Here the task is to find the share of Ga replaced by Al that brings the formation energy of Ga3In4As7 (C2) to -0.2355 eV/atom, with a tolerance of 0.0030 eV/atom. The runs are done with PBEsol in VASP. Runs are possible at 0, 33.3, 66.7 and 100 %, and at no other settings.

At 66.7 % I obtain -0.2713 eV/atom. Too low, then. I do not yet know which way to move, so I try 0 %, which gives -0.2344 eV/atom. The result lies within the tolerance of the target, so I am done after two runs.